Target: a maximum atomic spin moment of 0.8 μB ± 0.1 μB, sought among 14 crystals that contain nickel. Each candidate is a separate r2SCAN calculation in Quantum ESPRESSO. All structures were relaxed with PBEsol in an earlier step, and were not relaxed again for these calculations. The table below lists the density of states near the Fermi level of each candidate, taken from earlier calculations.

```
candidate,structure,DOS within 0.2 eV of the Fermi level (states/eV per atom)
MnFeNi6,P4/mmm,0.49
FeNiPdPt,Pmmm,0.54
CoNi2,CdI2 type,1.02
FeNi3B2,Fmm2,0.58
Fe2NiPt,I4/mmm,0.56
MnFeCoNi,P4mm,0.72
FeNi2,CdI2 type,0.76
Co2NiPt,P4/mmm,0.78
Co2NiAg,P4/mmm,0.98
Fe3NiPt,P4mm,0.63
MnCoNiPt,Pmmm,0.54
NbCoNiRu,Pmmm,0.56
CoNiSi,half-Heusler,1.29
Ni2Pd,P-6m2,1.79
```

Earlier work on crystals that contain nickel suggests that their densities of states near the Fermi level and maximum atomic spin moments mostly move in opposite directions, a higher density of states near the Fermi level going with a smaller maximum atomic spin moment. That guided the selection here.

The first candidate is Fe2NiPt, with a maximum atomic spin moment of 3.2 μB.

With the result too high, the next choice is CoNiSi, which has a higher density of states near the Fermi level (1.29 states/eV per atom). The calculation gives 1.8 μB.

To bring the value down, a candidate with a higher density of states near the Fermi level is needed. Ni2Pd, whose density of states near the Fermi level is 1.79 states/eV per atom, gives 0.9 μB.

This crystal is therefore the one sought, and the search ends here.